At which pressure does the lattice parameter c of TiAl6Ru3 (Amm2) reach 14.5376 Å, within 0.0300 Å? r2SCAN calculations in VASP are used to find out. Runs are available only at 0, 5, 10 and 20 GPa.

The search starts at 0 GPa, where the value is 14.8540 Å.

The result so far is too high. Since pressure usually shortens the lattice parameters, the next run uses 5 GPa, which gives 14.6928 Å.

A linear estimate from the last two runs puts the target near 9.8 GPa. The closest setting available is 10 GPa, and it yields 14.5530 Å.

The search is complete after three runs, since this value is within the tolerance.